Which of 9 crystals that contain zinc has an effective electron mass of 0.350 mₑ within 0.007 mₑ? Candidates are calculated one after the other with LDA in SIESTA.

Values of minimum direct gap for each candidate, from earlier calculations, are listed below.

```
candidate    structure  minimum direct gap (eV)
Zn3CdO4          P-43m                     0.47
Sc3Zn2InO8        R-3m                     3.09
Zn4TeSe2S           Cm                     1.08
Zn7SeS6           Imm2                     2.04
MgZn2CdSe4        P3m1                     1.06
MgZn2S3         Pmn2_1                     2.54
MgZn3Cd4O8          Pm                     0.33
MgZnO2              Cm                     2.07
Mg7ZnTe2Se6       Amm2                     1.84
```

For crystals that contain zinc, earlier results indicate that a larger minimum direct gap mostly goes with a larger effective electron mass. The next candidate is chosen on this basis. The first candidate is MgZn2S3. Its effective electron mass comes out as 0.189 mₑ. The result falls short of the target. The next candidate has a larger minimum direct gap: Sc3Zn2InO8 (3.09 eV), which gives 0.354 mₑ. The result matches the target, which identifies this crystal as the one sought and ends the search.